The search asks which of 8 crystals of three elements has an effective hole mass of 3.51 mₑ, within 0.06 mₑ. The effective hole mass is calculated with PBE+D4 in CP2K, one candidate at a time.

Values of the minimum direct gap for all candidates, taken from earlier calculations, appear in the following table.

| candidate | minimum direct gap (eV) |
|---|---|
| NaLiC2 (Imm2) | 3.8 |
| La2Se2S (P-6m2) | 1.4 |
| MgCO3 (R-3c) | 5.6 |
| Al2AsP (R3m) | 2.2 |
| In2SeS (P-6m2) | 0.4 |
| MgHgS2 (P-4m2) | 1.1 |
| In5AsP4 (I-4m2) | 0.3 |
| Ga2TeSe (P-3m1) | 0.3 |

The choice of candidates followed a trend seen in earlier results for crystals of three elements, where a larger minimum direct gap mostly comes with a larger effective hole mass. The first candidate is MgHgS2, which gives 0.34 mₑ. The value falls short, so MgCO3 is calculated next, as its minimum direct gap of 5.6 eV is larger. This gives 3.48 mₑ. With this the search ended, since this crystal meets the target of 3.51 mₑ, after two runs in total.